**Lattice parameter a of PdPt4 (R-3m) as a function of share of Pd replaced by Au**

The question is this. At what share of Pd replaced by Au does the lattice parameter a of PdPt4 (R-3m) reach 4.8127 Å, within 0.0040 Å? We answer it with PBEsol calculations in SIESTA. Only a fixed set of settings is allowed: 0, 33.3, 66.7 and 100 %.

A first calculation at 0 % gives 4.7770 Å. Starting at an extreme setting gave a value that was too low. Only one direction is now open. The next run uses 66.7 % and returns 4.8014 Å. A linear estimate from the last two points puts the target near 98 %. We run at 100 %, the closest setting on offer, and get 4.8223 Å. We stop here with no setting found. Between the neighbours 66.7 % and 100 %, the results straddle 4.8127 Å. Neither is within the tolerance. 100 % is nearest, giving 4.8223 Å. A straight line through both results hits the target at around 85 %.